We look for the thickness of a film with (110) faces that brings the electron affinity of Na2BrF (P4/mmm) to 2.173 eV, with a tolerance of 0.006 eV, using PBE calculations in GPAW 26.7.0. The set of available settings is limited to 5.6, 8.4, 11.2 and 14 Å.

At 11.2 Å, the first calculation gives 2.077 eV. The result is below the target. To find which way to go, we make a second run at 8.4 Å, which gives 2.093 eV.

The direction was right but the step too short, so we continue to 5.6 Å, which gives 2.177 eV. This is within the tolerance, so the search stops here.

The runs discussed so far are summarised below, in the order in which they were performed.

```
thickness (Å),electron affinity (eV)
11.2,2.077
8.4,2.093
5.6,2.177
```